Calculations with VASP at the PBEsol level are used to find the strain along [001] under uniaxial stress at which MgSiP2 (I-42d) has a uniaxial stress of 0.259 GPa ± 0.050 GPa. Runs exist for -1.6, -0.8, +0.8 and +1.6 % only. Other settings are not covered.

The first run, at -0.8 %, gives -0.235 GPa. +0.8 % is chosen next. The value so far is too low, and more stretching needs more tensile stress. The run with +0.8 % gives 0.251 GPa. This value meets the target within the tolerance, and the search is finished after two runs.